Looking among crystals of space group P31m for a given band gap

We want to find, among 9 crystals of space group P31m, a crystal whose band gap is 1.4 eV, allowing 0.1 eV. The band gap is calculated for one candidate after another with HSE06 in VASP 6.6.1. The crystal structures were relaxed beforehand with r2SCAN. For every candidate we already have the mean atomic mass, and the table gives it.

| candidate | mean atomic mass (u) |
|---|---|
| Si6GeC5 | 25 |
| Al5GaN6 | 24 |
| Mg3Zn2CdTe6 | 90 |
| SiSn5C6 | 58 |
| Ga6As5N | 67 |
| Mg3Si2GeSb6 | 78 |
| YIn5N6 | 62 |
| MgCd6Hg5Te6S6 | 111 |
| In6Sb5N | 109 |

Among crystals of space group P31m, a higher mean atomic mass has mostly gone with a smaller band gap in earlier results. We use this to decide which candidate to try.

We start with Mg3Si2GeSb6, which gives 0.0 eV.

Since the value is too low, we pick a candidate with a lower mean atomic mass. That is SiSn5C6, at 58 u, which yields 2.4 eV.

Treating the last two results as lying on a straight line, we expect the target near a mean atomic mass of 66 u. We take Ga6As5N, whose mean atomic mass of 67 u is closest, and get 0.5 eV.

The straight line through the two most recent results meets the target at a mean atomic mass near 63 u. So YIn5N6 is next, at 62 u, and it gives 1.4 eV.

That matches the target of 1.4 eV, so this crystal is the one sought.